Target: minimum direct gap of CdPtH6 (R-3) equal to 2.162 eV, within 0.010 eV. The pressure needed is found from PBEsol calculations in GPAW. Runs are possible only at the following settings: 0, 1.5, 3 and 6 GPa.

Starting at 6 GPa, a value of 2.059 eV is found.

1.5 GPa was chosen next, because the first run, made at one end of the range, had given a value that was too low and left settings on only one side. It gave 2.223 eV.

A straight line through the last two runs reaches the target at about 3.2 GPa. The nearest available setting, 3 GPa, gives 2.157 eV.

This falls within the tolerance, so no further settings were tried.